Which of the 12 crystals that contain lithium reaches a mean nearest-neighbour distance of 3.04 Å, within 0.04 Å? To answer this, PET-MAD-S 1.6 calculations in UPET are run for one candidate at a time.

For every candidate, the known mean atomic mass is given in the following table.

| candidate | mean atomic mass (u) |
|---|---|
| Cs2LiAlI6 (P4/mmm) | 106.1 |
| Li2CuAgF4 (P-3m1) | 32.7 |
| Na2LiSb3S6 (P2/m) | 50.9 |
| LiGaF4 (P-43m) | 25.4 |
| NaLiSb2F12 (R-3m) | 31.3 |
| LiAsSe2 (P4/mmm) | 60.0 |
| LiIn (R-3m) | 60.9 |
| Na3LiS4 (P-6m2) | 25.5 |
| LiCu2SbS4 (I-42m) | 48.0 |
| Li2PtF6 (P4_2/mnm) | 35.9 |
| Li2CuGe (F-43m) | 37.5 |
| Li4PH (I4_1/a) | 10.0 |

Earlier results for crystals that contain lithium show that those with a higher mean atomic mass mostly have a larger mean nearest-neighbour distance, and this guides the choice.

The first candidate is Li2CuAgF4, with a mean nearest-neighbour distance of 2.10 Å.

The value lies below the target, so the search turns to a higher mean atomic mass and takes Cs2LiAlI6, at 106.1 u. This gives 3.03 Å.

Thus the crystal being looked for is found after two runs.